# Selecting from crystals of space group R-3m that contain oxygen by band gap

Among 10 crystals of space group R-3m that contain oxygen, the aim is a band gap of 3.259 eV within 0.100 eV. Candidates are calculated one after another with LDA (VWN) in FLEUR. With PBE, the crystal structures had been relaxed prior to the calculations reported here. Known values of mean atomic mass for all candidates:

```
candidate,mean atomic mass (u)
ZrHfO4,56
LiGaO2,27
LiAlO2,16
InCuO2,53
NaCoO2,28
Mg3ZnO4,25
KScO2,29
AuSbO2,88
AuAsO2,76
LiCoO2,24
```

Guiding the choice is a trend seen in earlier results for crystals of space group R-3m that contain oxygen: a higher mean atomic mass mostly goes with a smaller band gap.

1. First comes KScO2, whose band gap comes out as 3.496 eV.
2. For ZrHfO4, chosen for its higher mean atomic mass of 56 u after a result that was too high, the calculation gives 3.288 eV.

With this crystal found, the search is complete after two runs.